## Which of the crystals of space group C222 has the required transverse speed of sound

Our task is to find, among 14 crystals of space group C222, a crystal whose transverse speed of sound equals 1.49 km/s within 0.10 km/s. Calculations with PET-MAD-S 1.6 in UPET are carried out for one candidate at a time. The table below gives the mean atomic mass of every candidate, which is known beforehand.

```
candidate     mean atomic mass (u)
Ti8SeC2S                     43.17
Sr2AuPd3Ge4                  98.20
W2MoSi6                      70.24
Ta2NbGe6                     98.95
Mg2CdHg2Te5                 120.02
Ti2TaVSi8                    46.03
Ta2MoSi6                     69.60
HfTi2VSi8                    45.82
V2H                          34.30
TaNb2Ge6                     89.17
In3SbP2                      88.03
WMo2Si6                      60.47
Mg4Cd5HgTe10                106.79
AuPdPb8                     196.10
```

The choice is guided by a tendency seen in earlier results for crystals of space group C222: a higher mean atomic mass mostly goes with a lower transverse speed of sound.

We begin with TaNb2Ge6, for which the calculation gives 3.55 km/s. This is too high, so a crystal with a higher mean atomic mass is taken next: Mg2CdHg2Te5, with a mean atomic mass of 120.02 u. It gives 1.36 km/s. A linear estimate from the last two results places the target near a mean atomic mass of 118.19 u. The closest remaining candidate is Mg4Cd5HgTe10, with 106.79 u. It yields 1.46 km/s. This meets the requirement, and the search is complete after three runs.